The aim was to identify, among 10 crystals that contain nitrogen, a crystal whose minimum direct gap equals 2.57 eV to within 0.07 eV. Calculations at the LDA level were run with CP2K for one candidate at a time.

The mean atomic mass was available for every candidate in advance and is tabulated below.

```
candidate,structure,mean atomic mass (u)
Ga2BrN,P-6m2,58
Ga4InN5,Imm2,46
AlGa5N6,P3m1,38
GaN,P-6m2,42
Al4Ga4P7N,Cm,39
Sc3BN4,P3m1,25
La3Ti2N3O4,I-4m2,52
ScAlInN3,Imm2,38
GaInN2,Pmc2_1,53
Al2GaB3N6,Amm2,20
```

Earlier results for crystals that contain nitrogen show that those with a higher mean atomic mass mostly have a smaller minimum direct gap. This is used to guide the choice of candidates. A first calculation for Ga4InN5 gave 1.08 eV. Since the last result was too low, a candidate with a lower mean atomic mass was taken. For Sc3BN4 (25 u), 2.62 eV was obtained. This crystal meets the tolerance and is recorded as the result of the search, which required two runs.